We seek the biaxial strain in the (0001) plane at which the volume per atom of W4Te3Se5 (P3m1) reaches 22.851 Å³ within 0.050 Å³, using calculations with r2SCAN+D3(BJ) in GPAW 26.7.0. Computations were restricted to -1, 0, +1 and +2 %.

The calculation at 0 % comes first and gives 22.174 Å³. The result is too low. It is known that stretching a crystal usually gives it more volume, which points to +1 %. The run at +1 % gives 22.509 Å³. A linear estimate from the last two runs puts the target at about +2.0 %. The nearest setting available is +2 %, which gives 22.847 Å³. The target of 22.851 Å³ is thus met within tolerance, after three runs.